The task is to determine the share of As replaced by P that brings the mean nearest-neighbour distance of Al2SbAs (P3m1) to 2.4681 Å ± 0.0030 Å, by calculations with PBEsol in VASP. Runs can be performed at 0, 33.3, 66.7 and 100 % and at no other settings.

A first calculation at 33.3 % yields 2.4816 Å. The value is above the target, but the direction of change is not yet known. At 66.7 %, a second run gives 2.4661 Å. The search ends here, after two runs. The result is within the tolerance. An interpolation between the runs places the exact value of 2.4681 Å near 62.4 %.